The task is to determine the biaxial strain in the (001) plane at which the strain normal to the plane of NiPS3 (C2/m) reaches -0.479 %, within 0.040 %. This is addressed by calculations with PBE+D3(BJ) in GPAW. Only the following settings can be evaluated: -1, -0.5, +0.5 and +1 %.

The starting point is -1 %. The result there is 0.415 %.

The value so far is too high. Since a crystal that is stretched in a plane usually gets thinner across it, the next run uses +0.5 %, which gives -0.238 %.

Drawing a straight line through the two most recent results gives an estimate of about +1.05 %. At +1 %, the nearest setting available, the value is -0.468 %.

The result agrees with the target of -0.479 % within the tolerance, so no further runs are needed.